At what share of In replaced by Al does the lattice parameter b of In2TeSe (single layer) come to 20.972 Å, within 0.070 Å? Calculations with r2SCAN in VASP 6.6.1 answer this. Results are available solely for 0, 16.7, 50, 83.3 and 100 %.

At 16.7 % the result is 21.435 Å. This is too high, and the direction is not yet known, so a second run is made at 83.3 %, giving 20.616 Å. A linear estimate places the target at about 54 %. The run at the nearest setting, 50 %, yields 21.009 Å. The target of 20.972 Å is thus met within the tolerance.